For GePbB2C (Ima2), the pressure was sought at which the lattice parameter c equalled 5.56 Å to within 0.01 Å. The lattice parameter c was calculated with PBEsol using VASP 6.6.1. The calculations were restricted to 0, 3, 6, 9 and 12 GPa, and no other settings were available.

Starting at 12 GPa, the calculation gave a value of 5.50 Å.

The current value was too low, and because pressure usually shortens the lattice parameters, the search turned to the side this implied. At 6 GPa the result was 5.53 Å.

Drawing a straight line through the two most recent results gave an estimate of about 0.0 GPa. At 0 GPa, the nearest setting available, the value was 5.59 Å.

A linear estimate put the target at approximately 3.0 GPa. The closest setting that could be used was 3 GPa, where the result was 5.56 Å.

The value was within the tolerance, so the search concluded after four runs.